My aim was to find the strain along [11-20] under uniaxial stress for which the phonon-limited hole mobility at 300 K along the stress of AlN (wurtzite) comes to 23.4 cm²/(V s) with an accuracy of 0.4 cm²/(V s). I did this with PBEsol in Quantum ESPRESSO. The mobility also draws on other calculations: HSE06 bands from VASP, and GGA electron–phonon couplings from Quantum ESPRESSO. The settings available to me were -0.75, 0, +0.75 and +1.5 %, and no others.

I began with a run at 0 %, which gave 26.3 cm²/(V s). The value was above the target, but with only one run I did not know in which direction to change the setting. I therefore tried +0.75 % next and got 29.1 cm²/(V s). From a linear estimate based on the last two runs, the target should be at about −0.78 %. I ran the closest available setting, −0.75 %, and got 23.6 cm²/(V s). The result is within the tolerance, which ended the search after three runs.